The band gap of crystals of three elements and the search for a wanted value

Which of 10 crystals of three elements has a band gap of 2.5 eV, within 0.1 eV? To answer this, PBE+U calculations are run in VASP on one candidate after another.

Each candidate's mean atomic mass is known from the outset and is listed below.

```
candidate                  mean atomic mass (u)
ZrSnO3 (cubic perovskite)                 51.59
EuPd2As2 (P4/mmm)                        102.93
ScCrO3 (R3c)                              28.99
Cu4SO (P-43m)                             50.37
SnSiO4 (Pmn2_1)                           35.13
CrGaO3 (R3c)                              33.94
ZrMnO3 (R-3)                              38.83
MgZnO2 (P-6m2)                            30.42
MgGeP2 (I-42d)                            39.72
K2LiSb (Cmcm)                             51.72
```

Among crystals of three elements, earlier results show that those with a higher mean atomic mass mostly have a smaller band gap. This trend guided the choice of candidates.

The first candidate is MgGeP2, and its band gap comes out as 1.5 eV. The value falls short of the target, and the search therefore moves to a lower mean atomic mass. For ScCrO3, with a mean atomic mass of 28.99 u, the result is 2.5 eV. This value meets the target within the tolerance, so this crystal is the one being looked for.